For Ba2ZrTiO6 (P4/mmm), the pressure is sought at which the volume per atom comes to 13.462 Å³, with a tolerance of 0.030 Å³. Each run is a rigid-ion Morse calculation in LAMMPS. Calculations are available only at 0, 2.5, 5 and 10 GPa.

At 0 GPa, the starting point, the value is 13.852 Å³. So far the value is too high. It is known that pressure lowers the volume per atom. The next run accordingly used 2.5 GPa and obtained 13.658 Å³.

A straight line through the last two runs reaches the target at about 5.0 GPa. The nearest available setting is 5 GPa, which gives 13.479 Å³. This meets the target 13.462 Å³ within the tolerance, and no further run is needed.

The table below lists all runs described above in the order in which they were carried out.

| pressure (GPa) | volume per atom (Å³) |
|---|---|
| 0 | 13.852 |
| 2.5 | 13.658 |
| 5 | 13.479 |